Among 16 crystals that contain molybdenum, we seek one whose Young's modulus is 93 GPa, to within 10 GPa. Runs in UPET with PET-MAD-S 1.6 give the Young's modulus candidate by candidate.

The table lists the volume per atom of every candidate, taken from earlier calculations.

| candidate | volume per atom (Å³) |
|---|---|
| TiTaMo2 (P2/m) | 16.373 |
| WMoSi4 (P4/nmm) | 13.305 |
| BaMo3Te3 (P6_3/m) | 26.604 |
| NaMoO3 (cubic perovskite) | 11.542 |
| AlGaMo6 (Pm-3) | 15.150 |
| WMoN2 (Pnnm) | 9.981 |
| WMoS6 (P4/mmm) | 25.352 |
| NbMo2N3 (P6_3/mmc) | 10.281 |
| NbWMo2 (Heusler) | 16.278 |
| WMoB4 (P-3m1) | 9.135 |
| WMoO4 (P-42_1m) | 11.128 |
| WMo (Cmmm) | 15.890 |
| Ti2NbMoN4 (Cmmm) | 9.960 |
| NbMoAs2 (P2_1/m) | 17.162 |
| ZrTa2MoSi2 (Fmm2) | 16.304 |
| HfTiMo2S8 (C2/m) | 19.451 |

Among crystals that contain molybdenum, earlier results show that a larger volume per atom mostly goes with a lower Young's modulus. This guides the choice.

1. We start with ZrTa2MoSi2. Its Young's modulus comes out as 236 GPa.
2. Since the value is too high, we choose HfTiMo2S8, whose volume per atom is larger at 19.451 Å³. Its result is 88 GPa.

This is the crystal sought. The search takes two runs in all.